For GaIn2P3 (P3m1), the goal is a density of 4.350 g/cm³, with a tolerance of 0.005 g/cm³. The setting to vary is the biaxial strain in the (0001) plane, and each run is a PET-OMat-S calculation in UPET. The available runs cover 0, +0.5, +1 and +1.5 % and nothing in between.

At +1.5 %, the first calculation yields 4.319 g/cm³. So far the result is too low, and stretching a crystal usually lowers its density. That points the search toward +0.5 %, where the value becomes 4.385 g/cm³. A linear estimate based on the last two runs lands at about +1.03 %, so the next run uses +1 %, the nearest available setting. It gives 4.352 g/cm³. This result falls inside the tolerance, and the search stops here.